# Finding the biaxial strain in the (0001) plane that gives Zn2NCl (P3m1) a chosen minimum direct gap

For Zn2NCl (P3m1), the minimum direct gap depends on the biaxial strain in the (0001) plane. We look for the setting that gives 0.26 eV, within 0.01 eV, using rSCAN in Quantum ESPRESSO. A different method, PBE+D3(BJ), was used to relax the structures first. Not every setting can be computed. The runs are limited to -1, 0, +1 and +2 %.

We start at -1 %. The result is 0.20 eV.

The opening run, at one extreme of the settings, fell short of the target. Because of this, only settings on one side are left. We try +1 % next and obtain 0.29 eV.

Drawing a straight line through the last two results, we expect the target near +0.3 %. We run at 0 %, the closest setting available, and obtain 0.25 eV.

That value is near enough to the target, so we stop after three runs.